Which biaxial strain in the (001) plane gives Zn3As2 (Ia-3) a volume per atom of 21.35 Å³? A deviation of up to 0.04 Å³ is accepted. The volume per atom is calculated with PET-OMat-S in UPET. The available settings are -2, -1, 0, +1 and +2 %. No others can be computed.

The first run, at 0 %, gives 21.16 Å³. Current value: too low. Because stretching a crystal usually gives it more volume, we move to +1 %. Result: 21.34 Å³. This meets the target, 21.35 Å³, within the tolerance. The search took two runs.